Here the search runs over 11 films with (001) faces that contain oxygen. The aim is a work function of 5.04 eV, within 0.10 eV, and each candidate is calculated separately with PBE in VASP 6.6.1.

The following table gives, for each candidate, the mean nearest-neighbour distance obtained in earlier calculations.

```
candidate     crystal structure    film  mean nearest-neighbour distance (Å)
Sr2AgO4(001)             I4/mmm  18.7 Å                                2.179
CdO(001)              rock salt  11.9 Å                                2.385
RhRuO4(001)              P2_1/c   5.1 Å                                1.891
SrCuO2(001)                Cmcm   6.0 Å                                2.048
NdO(001)              rock salt   5.0 Å                                2.421
MnO(001)              rock salt   6.7 Å                                2.223
IrO2(001)                rutile   8.0 Å                                1.942
Sr2CuO3(001)               Immm  19.1 Å                                2.158
LiFeO2(001)            I4_1/amd   6.3 Å                                2.021
EuO(001)              rock salt   5.1 Å                                2.353
HfWO4(001)                 P2_1  10.4 Å                                2.023
```

For films with (001) faces that contain oxygen, previous results indicate that the mean nearest-neighbour distance and the work function tend to move in opposite directions, those with a larger mean nearest-neighbour distance mostly having a smaller work function. We use this to pick candidates.

1. Starting with EuO(001), we find a work function of 2.49 eV.
2. Since the value is too low, the next candidate is IrO2(001), with a smaller mean nearest-neighbour distance of 1.942 Å. Its result is 5.07 eV.

Its result lies within the tolerance of the target, so this is the crystal sought, found after two runs.